Screening crystals with the rock-salt structure that contain sulfur for a target volume per atom

I ask which of 12 crystals with the rock-salt structure that contain sulfur has a volume per atom of 19.675 Å³, within 0.400 Å³, and calculate the volume per atom for one candidate at a time with r2SCAN+rVV10 in VASP. For every candidate I already have the mean atomic mass, as the following table shows.

\begin{tabular}{lr}
\hline
candidate & mean atomic mass (u) \\
\hline
GeS & 52.34 \\
LaS & 85.48 \\
PbS & 119.63 \\
LuS & 103.52 \\
SnS & 75.38 \\
MgS & 28.18 \\
GaS & 50.89 \\
CdS & 72.23 \\
HS & 16.53 \\
FeS & 43.95 \\
ZrS & 61.64 \\
YS & 60.48 \\
\hline
\end{tabular}

I choose candidates with the help of earlier results for crystals with the rock-salt structure that contain sulfur: in these, the mean atomic mass and the volume per atom mostly rise together, so a higher mean atomic mass points to a larger volume per atom.

I start with YS and obtain 20.903 Å³.

That is too high, so I turn to a crystal with a lower mean atomic mass: GeS, whose mean atomic mass is 52.34 u. It gives 19.406 Å³.

So this is the crystal the search was meant to find.